**How the thickness of a hydrogen-capped film with (11-20) faces controls the ionisation energy of SiGe (wurtzite)**

We want the thickness of a hydrogen-capped film with (11-20) faces at which SiGe (wurtzite) has an ionisation energy of 5.35 eV, give or take 0.03 eV. To find it we run MS2 calculations with GPAW. The crystal structures were relaxed beforehand with r2SCAN, and these calculations start from those structures. Now, runs can be done at 5.9, 7.9, 9.9 and 11.9 Å, but not at any other setting.

The first run is at 9.9 Å, and it comes out at 4.87 eV.

That is too low, and from a single run we can't tell which way to move, so the second run goes at 5.9 Å. It gives 5.35 eV. That result is within the tolerance, and the search ends.